Finding the pressure that gives LaLuAl2O6 (P4/mmm) a chosen density

The question is at which pressure the density of LaLuAl2O6 (P4/mmm) reaches 7.568 g/cm³, within 0.010 g/cm³. Calculations with PET-OMAD-S+D3(BJ) in UPET answer it. Runs are available only at the following settings: 0, 2, 4 and 6 GPa.

At 4 GPa the result is 7.705 g/cm³. It is known that pressure raises the density. The value reached so far is too high. The next run therefore uses 0 GPa. Its result is 7.564 g/cm³. The tolerance is met. The search is complete after two runs.